This section describes a search for the strain along [001] under uniaxial stress that brings the volume per atom of LuScTa2O8 (P2) to 11.993 Å³, with a tolerance of 0.007 Å³. All runs use MACE-MPA-0+D3(BJ) in MACE 0.3.16. Runs are possible at the following settings only: -3, -2, -1 and 0 %.

The search is started at 0 %, where 12.088 Å³ is found. The value obtained so far is too high. Since stretching a crystal usually gives it more volume, the next run is made with -1 %, which gives 12.040 Å³. From a linear estimate based on the last two results, the target is expected near -2.0 %. The closest setting that can be used is -2 %, where 11.993 Å³ is obtained. This is within the tolerance around the target of 11.993 Å³, and the search is ended after three runs.

All runs described above are listed in the table below in the order in which they were carried out.

```
strain (%)  volume per atom (Å³)
0                         12.088
-1                        12.040
-2                        11.993
```